Which of 10 films with (100) faces that contain titanium has a surface energy of 2.1 J/m² (tolerance 0.1 J/m²)? Candidates are evaluated sequentially with PBE in the unnamed code. The mean nearest-neighbour distance of the candidates, known from previous calculations, is listed below.

```json
[
  {"candidate": "TiVO4(100)", "crystal structure": "Pmn2_1", "film": "7.3 Å", "mean nearest-neighbour distance (Å)": 1.7806},
  {"candidate": "TiAl3(100)", "crystal structure": "I4/mmm", "film": "3.9 Å", "mean nearest-neighbour distance (Å)": 2.6942},
  {"candidate": "TiW2(100)", "crystal structure": "C2/m", "film": "7.8 Å", "mean nearest-neighbour distance (Å)": 2.6498},
  {"candidate": "HfTi5N6(100)", "crystal structure": "C2/m", "film": "6.5 Å", "mean nearest-neighbour distance (Å)": 2.0953},
  {"candidate": "ZrTi2O(100)", "crystal structure": "Cmmm", "film": "7.0 Å", "mean nearest-neighbour distance (Å)": 2.1438},
  {"candidate": "TiWO5(100)", "crystal structure": "Pmn2_1", "film": "9.5 Å", "mean nearest-neighbour distance (Å)": 1.7864},
  {"candidate": "Ti4O5(100)", "crystal structure": "I4/m", "film": "6.6 Å", "mean nearest-neighbour distance (Å)": 1.9808},
  {"candidate": "Ti2SeS(100)", "crystal structure": "Imm2", "film": "5.0 Å", "mean nearest-neighbour distance (Å)": 2.4738},
  {"candidate": "HfTi2(100)", "crystal structure": "C2/m", "film": "10.6 Å", "mean nearest-neighbour distance (Å)": 2.8483},
  {"candidate": "SrTiO3(100)", "crystal structure": "I4/mcm", "film": "8.3 Å", "mean nearest-neighbour distance (Å)": 2.0099}
]
```

Candidates are ordered using a trend found earlier for films with (100) faces that contain titanium, in which a larger mean nearest-neighbour distance mostly goes with a higher surface energy.

The first candidate, SrTiO3(100), gives a surface energy of 0.9 J/m². The result is too low. Next is a crystal with a larger mean nearest-neighbour distance: TiAl3(100), with 2.6942 Å. It gives 1.7 J/m². The value falls short of the target. HfTi2(100), whose mean nearest-neighbour distance is larger at 2.8483 Å, is calculated next. It gives 2.1 J/m². The crystal therefore matches the target of 2.1 J/m² within tolerance, after three runs.